**Finding a crystal with a wanted density among crystals that contain zinc**

Using PBEsol in the unnamed code, we calculate the density of 9 crystals that contain zinc one at a time until we find one at 6.10 g/cm³, within 0.10 g/cm³.

The candidates and their known mean atomic mass are listed in the table.

| candidate | structure | mean atomic mass (u) |
|---|---|---|
| MgZnCdO3 | Cm | 41.68 |
| ZnCd2S3 | C2 | 64.40 |
| MgZnSe2 | R3m | 61.91 |
| HfZn3Al3 | R-3m | 65.08 |
| Zn3Sn2As2O2 | I4/mmm | 68.38 |
| NaZnGe | P4/nmm | 53.67 |
| ZnAg3Pt4 | I4/mmm | 146.16 |
| ZnAu2SiSe2S2 | C2 | 88.68 |
| ScZn | Fd-3m | 55.17 |

A useful guide comes from earlier results for crystals that contain zinc: where the mean atomic mass is higher, the density is mostly higher as well.

1. The first candidate is MgZnCdO3, and its density comes out as 5.29 g/cm³.
2. Since the value is too low, we picked NaZnGe, which has a higher mean atomic mass of 53.67 u. The result is 4.49 g/cm³.
3. For NaZnGe the value went the wrong way, which shows that the mean atomic mass alone does not decide the outcome. Since the value is too low, we picked HfZn3Al3, which has a higher mean atomic mass of 65.08 u. The result is 6.12 g/cm³.

That matches the target of 6.10 g/cm³ within the tolerance, and the search ends after three runs.